Our aim is to tune the strain along [010] under uniaxial stress until the uniaxial stress of BaSrHfSnO6 (Pmmm) equals -3.06 GPa within 0.40 GPa, with every step computed using PET-OMAD-S in UPET. The settings available for the runs are limited to -1.6, -0.8, +0.8 and +1.6 %.

The search opens with a run at -1.6 %, and the result is -3.85 GPa.

The result up to this point is too low. It is known that more stretching needs more tensile stress, so the setting has to be shifted accordingly, and with +0.8 % the calculation gives 1.83 GPa.

The target lies between the results at -1.6 % and +0.8 %, so the next run is at -0.8 %, between the two. It gives -1.91 GPa.

Between the neighbouring settings -1.6 % and -0.8 % the result passes the target of -3.06 GPa, but neither of them lands within the tolerance. The search therefore stops here, with -1.6 % as the closest setting at -3.85 GPa. Drawing a straight line between the two results, one would expect to hit the target at about -1.27 %.